I wanted to find the pressure at which the band gap of MgS (rock salt) reaches 2.80 eV, within 0.01 eV, using LDA calculations in Elk 10.4.9. I took the structures from an earlier relaxation at the PBEsol level. The available settings are limited to 0, 5, 10 and 15 GPa, and I have no runs at any other value.

Starting point: 0 GPa, result 2.59 eV.

I started at the end of the available range and got a value that was too low. That leaves only the settings on one side, and I continued with 10 GPa, which gave 2.80 eV.

The result lies within the tolerance of the target, so no further runs are needed.